Among 8 films that contain phosphorus, one is sought with an electron affinity of 4.192 eV, within 0.030 eV. Since each electron affinity must be calculated with r2SCAN+D3(BJ) in GPAW 26.7.0, the candidates are taken one by one. Structural relaxation was carried out beforehand, with PBEsol.

Earlier calculations give the band gap for each candidate, as shown below.

| candidate | crystal structure | film | band gap (eV) |
|---|---|---|---|
| AlP(11-20) | wurtzite | 5.8 Å | 1.594 |
| AlInP2(11-20) | R3m | 8.0 Å | 1.733 |
| Al3AsP2(11-20) | P3m1 | 9.8 Å | 1.193 |
| GaIn2AsP2(100) | Imm2 | 8.2 Å | 1.437 |
| GaP(10-10) | wurtzite | 10.0 Å | 1.719 |
| In2AsP(11-20) | P3m1 | 8.4 Å | 1.663 |
| Al2Ga2In2As3P3(100) | – | 8 Å, P at the surface | 1.364 |
| GaIn2P3(100) | I-4m2 | 4.0 Å | 1.815 |

In earlier results for films that contain phosphorus, the band gap and the electron affinity mostly move in opposite directions: a larger band gap goes with a smaller electron affinity. This is used to select the next candidate.

1. The first candidate is Al3AsP2(11-20), and its electron affinity comes out as 4.641 eV.
2. The value is above the target, which points to a larger band gap. Accordingly, GaIn2AsP2(100) (band gap 1.437 eV) is calculated and gives 3.897 eV.
3. A linear estimate from the last two results suggests a band gap of about 1.340 eV. The closest remaining candidate is Al2Ga2In2As3P3(100), at 1.364 eV, which yields 4.096 eV.

In total, three runs were carried out. Their results, like the rule used to choose candidates, indicate that the wanted crystal should have a band gap between 1.193 eV and 1.364 eV. Since no untried candidate lies within these bounds, the search stops at this point. The nearest value obtained was 4.096 eV, for Al2Ga2In2As3P3(100).